The task is to identify which of 13 crystals of three elements has a formation energy of -0.50 eV/atom, within 0.07 eV/atom. The formation energy is calculated with r2SCAN in VASP 6.6.1, one candidate at a time.

The candidates and their mean nearest-neighbour distance, as known from earlier calculations, are given in the table below.

```json
[
  {"candidate": "In2Cu3Ag", "structure": "Amm2", "mean nearest-neighbour distance (Å)": 2.673},
  {"candidate": "Co4Si3Ge", "structure": "R3", "mean nearest-neighbour distance (Å)": 2.311},
  {"candidate": "TiZnBr6", "structure": "R-3", "mean nearest-neighbour distance (Å)": 2.533},
  {"candidate": "Na2Ti3Cl8", "structure": "R3m", "mean nearest-neighbour distance (Å)": 2.516},
  {"candidate": "HfSiO4", "structure": "P-3m1", "mean nearest-neighbour distance (Å)": 1.735},
  {"candidate": "SrAsH", "structure": "R3m", "mean nearest-neighbour distance (Å)": 1.947},
  {"candidate": "Ta5V3N8", "structure": "Fmm2", "mean nearest-neighbour distance (Å)": 2.154},
  {"candidate": "CdHg5Se6", "structure": "P1", "mean nearest-neighbour distance (Å)": 2.527},
  {"candidate": "Ag2HgI4", "structure": "I-4", "mean nearest-neighbour distance (Å)": 2.844},
  {"candidate": "Mg2SO", "structure": "P4/mmm", "mean nearest-neighbour distance (Å)": 2.376},
  {"candidate": "Ti4Al3Si", "structure": "Cmmm", "mean nearest-neighbour distance (Å)": 2.770},
  {"candidate": "TiWN", "structure": "P3m1", "mean nearest-neighbour distance (Å)": 2.092},
  {"candidate": "TaNbAs4", "structure": "P2/c", "mean nearest-neighbour distance (Å)": 2.604}
]
```

The choice of candidates is guided by earlier results for crystals of three elements, in which a larger mean nearest-neighbour distance mostly accompanies a higher formation energy.

The first calculation, for TaNbAs4, gives -0.58 eV/atom. Since the result is too low, the search moves to a larger mean nearest-neighbour distance. The candidate Ti4Al3Si, whose mean nearest-neighbour distance is 2.770 Å, gives -0.49 eV/atom. This crystal therefore meets the target of -0.50 eV/atom, and the search concludes after two runs.